For GdMgHgPt (F-43m), the question is which pressure gives a lattice parameter a of 6.8871 Å within 0.0060 Å. Each run is a PBE calculation in VASP. The entries for this crystal cover 0, 1.5, 3 and 4.5 GPa and no other settings.

Starting at 1.5 GPa, the run gives 6.9568 Å.
The current result is too high, and pressure usually shortens the lattice parameters. The search therefore moves to 4.5 GPa. This gives 6.8838 Å.
The result lies within the tolerance, and the search stops here.